At which pressure does the lattice parameter c of GaAuTe2 (R-3m) reach 19.47 Å, within 0.02 Å? Calculations with PBE+D3 in CP2K should answer this. The available settings are 0, 1, 2 and 4 GPa, and no others.

A first run at 0 GPa comes out at 19.82 Å.

The value so far is too high. Since pressure usually shortens the lattice parameters, the next setting to try is 2 GPa. It gives 19.64 Å.

Going by a straight line through the last two results, the target should be near 3.9 GPa. At 4 GPa, the nearest setting, we get 19.48 Å.

With 19.48 Å at 4 GPa, the target is met after three runs.